The aim is to find the biaxial strain in the (100) plane at which NaZnSiHO4 (P2_12_12_1) has a volume per atom of 11.68 Å³ (within 0.02 Å³), using PET-OMAD-S calculations carried out with UPET 0.3.1. At 0, +0.75, +1.5 and +2.25 %, and at no other setting, runs could be performed.

The first run, at 0 %, gives 11.57 Å³. Because stretching a crystal usually gives it more volume, a result that is too low points to +1.5 % as the next setting. That run gives 11.80 Å³. A straight line through the last two runs reaches the target at about +0.72 %. The nearest available setting is +0.75 %, which gives 11.69 Å³. That is close enough to 11.68 Å³, and the search concludes after three runs.